At what biaxial strain in the (0001) plane would the maximum zone-centre phonon frequency without LO shift of ScInN2 (R-3m) reach 609 cm⁻¹, within 2 cm⁻¹? Calculations with PBEsol in VASP 6.6.1 were used to find out. Only a fixed set of settings was available for the simulations: -3.6, -2.4, -1.2 and 0 %.

Starting at 0 %, the calculation returned 580 cm⁻¹. An extreme setting opened the search and produced a value below the target. The next step therefore went the only way left, to −1.2 %, where the result was 595 cm⁻¹.

Fitting a straight line to the last two runs gave an estimate of about −2.3 %. The closest available setting was −2.4 %, and it yielded 610 cm⁻¹. That settled it. The result lay within the tolerance, and three runs had been enough.